Here, PBE calculations in VASP 6.6.1 locate the pressure that gives SrLi4TeC (R3m) a volume per atom of 16.72 Å³ to within 0.20 Å³. Runs are possible at 0, 3, 6 and 9 GPa only.

At 0 GPa, the first calculation gives 18.14 Å³. The current value is too high. It is known that pressure lowers the volume per atom. This points the search to 6 GPa, and the run there gives 15.74 Å³.

A linear estimate from the last two runs puts the target near 3.6 GPa. The run at 3 GPa, the closest setting available, gives 16.74 Å³. The value falls within the tolerance of the target, which ends the search.